At which biaxial strain in the (100) plane does the minimum direct gap of GeS (Pnma) reach 1.948 eV, give or take 0.020 eV? Calculations with G0W0@PBE in VASP 6.6.1 can answer that. The crystal structures were relaxed beforehand with rev-vdW-DF2, a different method from the one used for these values. The choice is limited to the settings that can actually be calculated, namely 0, +1, +2 and +3 %.

The first run, at +3 %, gives 1.978 eV. The opening run sat at one end of the range of settings, and its value was too high. With only one direction left to explore, we move to +2 %, which produces 1.938 eV. The run at +2 %, with 1.938 eV, meets the target, and the search ends after two runs. Interpolated between the runs, the precise point for 1.948 eV lies near +2.25 %.